Finding the biaxial strain in the (100) plane that gives Si3Ge (Fmm2) a chosen strain normal to the plane

We seek the biaxial strain in the (100) plane at which Si3Ge (Fmm2) has a strain normal to the plane of -0.40 %, within 0.09 %. The calculations use PBE in VASP 6.6.1. We can run the calculation at -2, -1, +1 and +2 %, and at no other setting.

We start at +2 %. The result is -0.78 %. The value so far is too low. We know that a crystal that is stretched in a plane usually gets thinner across it. The next setting is therefore +1 %. It gives -0.41 %. The target of -0.40 % is met within the tolerance. The search stops here.